Finding the pressure that gives ReO3 (ReO3 type) a chosen product of resistivity and mean free path

The question here is at which pressure the product of resistivity and mean free path of ReO3 (ReO3 type) reaches 12.872 ×10⁻¹⁶ Ω m², to within 0.030 ×10⁻¹⁶ Ω m². We answer it with PBEsol calculations in VASP 6.6.1. The calculations can only be run at the following settings: 0, 5, 10 and 20 GPa.

Our first calculation is at 0 GPa. The result is 13.176 ×10⁻¹⁶ Ω m². We started at the edge of the range of settings. That result was too high, which left only the settings on one side as candidates. Of these, 10 GPa came next, with a result of 12.862 ×10⁻¹⁶ Ω m². This meets the target within the tolerance, and the search stops here. All together, two runs were made. Interpolated between the runs we have, a value of exactly 12.872 ×10⁻¹⁶ Ω m² lies at about 9.68 GPa.